Calculations with MACE-MPA-0 in MACE are used to determine the biaxial strain in the (0001) plane at which the volume per atom of Co3Sn2S2 (R-3m) equals 15.459 Å³, within a tolerance of 0.020 Å³. Only the settings -1, -0.5, 0, +0.5 and +1 % can be used in the calculations.

The run at 0 % serves as a starting point and gives 15.546 Å³. It is known that stretching a crystal usually gives it more volume. With the present value too high, the search therefore continues with -0.5 %, and the result is 15.448 Å³. With this value the target of 15.459 Å³ is met within the tolerance, and the search is finished.